The question here is at which biaxial strain in the (0001) plane the volume per atom of Si3Ge (P3m1) reaches 20.83 Å³, within 0.09 Å³. We answer it with PBE calculations in CP2K 2026.2. The available settings are limited to -2.4, -1.2, 0, +1.2 and +2.4 %.

The first calculation is done at 0 %. It comes out at 21.21 Å³. Our current value is too high, and stretching a crystal usually gives it more volume. The search therefore moves to −1.2 %, which gives 20.77 Å³. The result is close enough to the target, so we are done after two runs.